Screening crystals that contain platinum for a given band gap

The aim is to find which of 10 crystals that contain platinum has a band gap of 0.808 eV, within 0.100 eV. The band gap is calculated for one candidate at a time with G0W0@PBEsol in VASP. Structural relaxation had been carried out beforehand with PBE.

The following table gives the known mean atomic mass of every candidate.

```
candidate	mean atomic mass (u)
Cs2PtBr6 (Fm-3m)	104.48
K2PtCl4 (P4/mmm)	59.30
Hf2NiPtSn2 (R3m)	141.36
TiPtSi (half-Heusler)	90.34
Zr2NiPtSn2 (R3m)	112.27
K2PtC2 (P-3m1)	59.46
K2PtBr6 (Fm-3m)	83.63
PtO2 (Pnnm)	75.69
Cs2PtC2 (P-3m1)	96.98
Ti2NiPtSn2 (R3m)	97.82
```

The choice was guided by earlier results for crystals that contain platinum, in which a higher mean atomic mass mostly comes with a smaller band gap.

TiPtSi is calculated first. Its band gap is 1.272 eV. Since the value is too high, the next candidate should have a higher mean atomic mass. Ti2NiPtSn2 (97.82 u) is chosen and gives 0.773 eV. This crystal is therefore the one that was looked for.